On the shear strain between [010] and [001] required for a given mean nearest-neighbour distance of Hf4TiN5 (C2/m)

The aim is to find the shear strain between [010] and [001] at which the mean nearest-neighbour distance of Hf4TiN5 (C2/m) equals 2.1726 Å, within a tolerance of 0.0010 Å. The calculations use PET-OMAD-S in UPET 0.3.1. The set of settings at which calculations were possible is limited to 0, +1.5, +3 and +4.5 %.

Calculated at 0 %, the value is 2.1959 Å. A value that is too high at an extreme setting leaves only one direction open. Accordingly, +3 % was examined next, and it gave 2.1845 Å. The last step moved the value in the right direction but not far enough, so the next calculation goes further, to +4.5 %. It gives 2.1719 Å. Since this agrees with the target of 2.1726 Å to within the tolerance, the search concludes after three runs. The runs, when interpolated, suggest that the value would equal 2.1726 Å exactly at about +4.42 %.

All of the calculations mentioned in the preceding paragraphs are summarised below in chronological order.

```
strain (%)  mean nearest-neighbour distance (Å)
0                                        2.1959
3                                        2.1845
4.5                                      2.1719
```